Which of 9 crystals that contain sulfur has an elastic constant C11 of 77.58 GPa, within 5.00 GPa? The elastic constant C11 is calculated for one candidate at a time, with MACE-MPA-0 in MACE.

The volume per atom of each candidate is known from earlier calculations and is listed below.

| candidate | volume per atom (Å³) |
|---|---|
| LaTiSO2 (P4/mmm) | 15.143 |
| ScAuS2 (R-3m) | 23.020 |
| Hg6TeSe3S2 (P3m1) | 30.781 |
| MnCoS2 (R-3m) | 14.849 |
| SnPbSeS (R3m) | 27.608 |
| MnMoCS (P-6m2) | 12.080 |
| CdZnS2 (I-42d) | 22.974 |
| LiGaS2 (R3m) | 18.141 |
| Zn4PbSeS4 (R3m) | 23.445 |

Within crystals that contain sulfur, those with a larger volume per atom have mostly shown a lower elastic constant C11 in earlier results, and this guides the search.

For MnCoS2, the first candidate, the calculated elastic constant C11 is 128.37 GPa.

Since the value is too high, we turn to LiGaS2, with a larger volume per atom of 18.141 Å³. The result is 96.70 GPa.

This is too high, so a crystal with a larger volume per atom is tried next: CdZnS2, whose volume per atom is 22.974 Å³. It gives 78.80 GPa.

This is the crystal that was sought, and no further candidates need to be checked.